At which share of Si replaced by Hf does Si3SnO8 (C2/m) have a formation energy of −2.5120 eV/atom? A deviation of up to 0.0400 eV/atom is accepted. The search uses PBE calculations run in VASP. Runs are possible only at the following settings: 0, 33.3, 66.7 and 100 %.

The first run is made at 66.7 %. It gives −2.7342 eV/atom. The result lies below the target. The direction of change is not yet known. A second run follows at 100 %. It gives −3.0556 eV/atom. Drawing a straight line through the last two runs puts the target at about 44 %. The run is made at 33.3 %, as close as possible. It gives −2.4906 eV/atom. This value is within the tolerance around the target of −2.5120 eV/atom. The search is complete after three runs.